We search for the strain along [0001] under uniaxial stress that brings the transverse strain of Si5Ge3SnC3 (P3m1) to -0.123 % ± 0.020 %, using PBE in VASP 6.6.1. No settings other than -1, -0.5, +0.5 and +1 % can be run.

At -1 %, the first calculation yields 0.180 %. Because a crystal that is stretched in one direction usually shrinks across it, a value that is too high points to -0.5 % as the next setting. That run gives 0.090 %. By a linear estimate, the target lies at about +0.68 %. The next run uses +0.5 %, the nearest available, and gives -0.081 %. The direction is right, so the search continues further, to +1 %, and obtains -0.162 %. Neither +0.5 % nor +1 % gives a result within the tolerance, although the target of -0.123 % lies between them and no setting exists in between. The best is +1 %, with -0.162 %. A straight line through both results meets the target at roughly +0.76 %.

All runs described above are listed below in the order they were made.

```
strain (%)  transverse strain (%)
-1                          0.180
-0.5                        0.090
0.5                        -0.081
1                          -0.162
```